## Search for a specified elastic constant C44 among crystals of space group R-3m

Which of 9 crystals of space group R-3m has an elastic constant C44 of 85.15 GPa, to within 3.00 GPa? To answer this, the elastic constant C44 is calculated for individual candidates in turn, using PBEsol in ABINIT.

Values of the formation energy from earlier calculations are available for all candidates and are tabulated below.

| candidate | formation energy (eV/atom) |
|---|---|
| Sc4C3 | -0.332 |
| ScGaN2 | -1.123 |
| ScInN2 | -0.949 |
| ScAlN2 | -1.689 |
| KAsS2 | -0.597 |
| MgZnSe2 | -0.809 |
| CdPbSe2 | -0.502 |
| MgGeO2 | -1.653 |
| ScAlIn2N4 | -0.698 |

For crystals of space group R-3m, earlier results indicate that the elastic constant C44 is mostly lower where the formation energy is higher. This trend is used to select the next candidate.

The initial candidate is ScAlN2, which gives 147.36 GPa. The result lies above the target, so ScInN2 is taken next because of its higher formation energy of -0.949 eV/atom. It gives 85.53 GPa. This is the crystal in question, and no further candidates are examined.